Task: find the biaxial strain in the (0001) plane that gives Sc5Al2N7 (R-3m) a volume per atom of 10.83 Å³, within 0.01 Å³. The answer comes from PET-OMat-S calculations done in UPET 0.3.1. The available settings are 0, +0.5, +1 and +1.5 %, and no others can be run.

The first setting is 0 %, and it gives 10.65 Å³.

So far the result is too low. It is known that stretching a crystal usually gives it more volume. This points to +0.5 % as the next setting, which gives 10.74 Å³.

A straight line through the last two runs reaches the target at about +1.00 %. The nearest available setting is +1 %, which gives 10.83 Å³.

That lies within the tolerance around the target of 10.83 Å³. The search stops here.